Let's find which share of O replaced by S brings the Poisson's ratio of BPO4 (I-4) to 0.180, within 0.003. The calculations use PBEsol in VASP 6.6.1. We can only run the calculation at a fixed set of settings, namely 25, 50, 75 and 100 %.

Starting at 25 %, the result is 0.141. So the opening run was at the edge of the range, and it gave too low a value. There is no room to go further out, which means every remaining candidate is on one side. We take 50 % next and get 0.164. Using a straight line through the two latest runs, we'd expect the target at about 67 %. We run the nearest setting, 75 %, and get 0.180. This is close enough to the target of 0.180, and we can stop.

For reference, here is every run in the order it was made.

```
share replaced (%),Poisson's ratio
25,0.141
50,0.164
75,0.180
```